Searching among crystals of four elements for a crystal with a chosen effective electron mass

This search looks among 13 crystals of four elements for an effective electron mass of 0.124 mₑ within 0.030 mₑ. Each candidate is calculated in turn with GLLB-SC in GPAW. All structures come from an earlier relaxation with PBEsol. Earlier calculations already provide band gap for all candidates, summarised in this table.

```
candidate           band gap (eV)
Ca2MgC3N6 (C2/m)              6.6
Sc2GaInO6 (R3)                6.4
AgCNO (R3m)                   3.7
Cd6Te3Se2S (P3m1)             0.8
MgZnCd2S4 (I-4)               3.5
BaTi2PbO6 (Pmc2_1)            3.6
MgZnHgS3 (P3m1)               2.1
AlGaAsP (Pc)                  2.0
KAg2PS4 (I-42m)               2.4
BaSrAsI (R3m)                 2.9
ZrSi2GeO8 (C2)                7.9
Zn3CdSeS3 (Pm)                2.9
Sr2HfTiO6 (P4/mmm)            4.8
```

For crystals of four elements, earlier results indicate that effective electron mass is mostly larger where band gap is larger. The search uses this to pick candidates.

The first candidate is Sc2GaInO6, with an effective electron mass of 0.497 mₑ.

Since the result is too high, AgCNO is chosen next for its smaller band gap of 3.7 eV, and it gives 0.698 mₑ.

That is further from the target than before, so the band gap of AgCNO did not predict it well. The search continues. Since the result is too high, Cd6Te3Se2S is chosen next for its smaller band gap of 0.8 eV, and it gives 0.096 mₑ.

This crystal is the one that was looked for, and the search ends here.